Task: find the biaxial strain in the (11-20) plane at which the minimum optical phonon frequency of S (P3_121) reaches 124 cm⁻¹, within 1 cm⁻¹. We answer this with PET-OMat-S+D3(BJ) calculations in UPET. Pick the setting from this list: 0, +0.8, +1.6 and +2.4 %. Other values cannot be run.

First we calculate at 0 %. This gives 137 cm⁻¹.

Our first run took an end setting. The value came out too high. So we can only move in one direction. We try +1.6 % and get 127 cm⁻¹.

From the last two runs, a straight line points to about +2.08 %. We use +2.4 %, the nearest available setting. The result is 124 cm⁻¹.

The result is within the tolerance. The search is done.